Screening sheets that contain selenium for a target minimum direct gap

Among 10 sheets that contain selenium, we look for one whose minimum direct gap lies within 0.1 eV of 1.7 eV. The calculations use SIESTA at the PBEsol+D3(BJ) level, one candidate at a time.

Each candidate's mean nearest-neighbour distance has already been calculated. The values are summarised in the table below.

| candidate | form | mean nearest-neighbour distance (Å) |
|---|---|---|
| SnSe2 | 2 layers | 2.7282 |
| GaSe | turned 180°, Se over Ga | 2.4470 |
| Sb2As2Te5Se | single layer | 2.8525 |
| In4TeSe2S | 2 layers | 2.6327 |
| Ga2In2TeSe3 | 2 layers | 2.5350 |
| SnSeS | 2 layers | 2.6265 |
| BiSbSe3 | 2 layers | 2.8633 |
| Bi2Se3 | 2 layers | 2.8944 |
| HgPbTeSe | single layer | 2.7969 |
| BiSbTe2Se | 3 layers | 2.9740 |

Among sheets that contain selenium, a larger mean nearest-neighbour distance has mostly gone with a smaller minimum direct gap in earlier results. The search uses this to decide which candidate to try.

1. The search starts with Sb2As2Te5Se. Its minimum direct gap comes out at 0.7 eV.
2. Since the value is too low, GaSe is tried next because of its smaller mean nearest-neighbour distance of 2.4470 Å. Its result is 1.7 eV.

That matches the target within the tolerance, and the search stops.